To settle which biaxial strain in the (0001) plane yields a density of 8.099 g/cm³ for YRu3SiSn (P-6m2), within 0.020 g/cm³, a series of PBE calculations was run in GPAW. Runs are available at 0, +1.2, +2.4 and +3.6 % and at no other settings.

The first run, at 0 %, gives 8.261 g/cm³. It is known that stretching a crystal usually lowers its density. Since the value found so far is too high, the search shifts accordingly to +1.2 %, where the result is 8.141 g/cm³.

That moved in the right direction without quite getting there, and a run further on at +2.4 % gives 8.030 g/cm³. Settings +1.2 % and +2.4 % sit next to each other in the available range, and the target of 8.099 g/cm³ falls between their results. Neither is close enough to count, however. The best that can be offered is +1.2 %, which gives 8.141 g/cm³, together with a linear estimate of about +1.7 % for where the target would be reached.